The volume per atom of In6As5P (P3m1) should come to 28.25 Å³, within 0.09 Å³. Calculations in UPET with PET-OMAD-S show at which biaxial strain in the (0001) plane this happens. Runs are possible only at -2.4, -1.2, 0, +1.2 and +2.4 %.

We start at 0 % and get 27.77 Å³.
With the value too low, the search turns to +2.4 %, because stretching a crystal usually gives it more volume. The run gives 28.72 Å³.
By a straight line through the two latest runs, the target falls at about +1.2 %. The closest setting, +1.2 %, yields 28.25 Å³.
With this result inside the tolerance, the search ends. It takes three runs in all.